Runs with SevenNet-0 in SevenNet 0.13.0 are used to pin down the share of Cd replaced by Mg at which the mean nearest-neighbour distance of Cd3Cu3P4 (P-43m) equals 2.467 Å, to within 0.003 Å. Worth bearing in mind that runs are limited to 0, 33.3, 66.7 and 100 %.

The first run, at 66.7 %, gives 2.423 Å. The value is below the target. With only one point the direction is unknown, so we try 100 %, which gives 2.406 Å. The value moved away from the target, so we turn back and try 33.3 % on the other side, which gives 2.446 Å.

That step helped but fell short, and the next run goes on to 0 %. Result: 2.469 Å. That is within the tolerance of the target, so the search stops here after four runs. An interpolation between the runs suggests that 2.467 Å itself would come at roughly 2.9 %.